The aim is a volume per atom of 10.564 Å³, within 0.200 Å³, among 10 crystals that contain titanium. Each candidate gets its own PBEsol calculation in Quantum ESPRESSO 7.5. Known mean atomic mass for all candidates:

```
candidate,structure,mean atomic mass (u)
Sc6TiAlN8,Fm-3m,28.5
Ti2GaMo,P4/mmm,65.4
TiAlCo2,P4/mmm,48.2
BaSrTi2O6,Fm-3m,41.7
TiAl2,Immm,33.9
Ti2VMoN2,Imm2,45.1
HfTi2WO8,Imm2,48.8
TiZnN2,P3m1,35.3
Ti2Sn,P6_3/mmc,71.5
TiOF,R-3m,27.6
```

Previous data on crystals that contain titanium link a higher mean atomic mass to a larger volume per atom in most cases, and that steers which candidate comes next. First candidate: Ti2GaMo, with a volume per atom of 15.322 Å³. Above target, so the next pick is BaSrTi2O6, whose mean atomic mass, 41.7 u, is lower. Result: 12.154 Å³. The two most recent results, joined by a straight line, point to a mean atomic mass of roughly 29.8 u. Sc6TiAlN8, with 28.5 u, is the nearest remaining candidate, and its calculation gave 10.554 Å³. Found it. This crystal meets the tolerance after three runs.